Our goal here: a mean nearest-neighbour distance of 2.8651 Å for CaZnCdSb2 (P3m1), within 0.0030 Å, by choosing the right biaxial strain in the (0001) plane. All runs are done with PBEsol in GPAW 26.7.0. Runs can only be done at the following settings: -2, -1, 0, +1 and +2 %.

The first setting is -1 %, which gives 2.8330 Å.
The result so far is too low. Since stretching a crystal usually moves its atoms apart, the next run uses +1 %, which gives 2.8662 Å.
This is within the tolerance of the target, so the search stops here.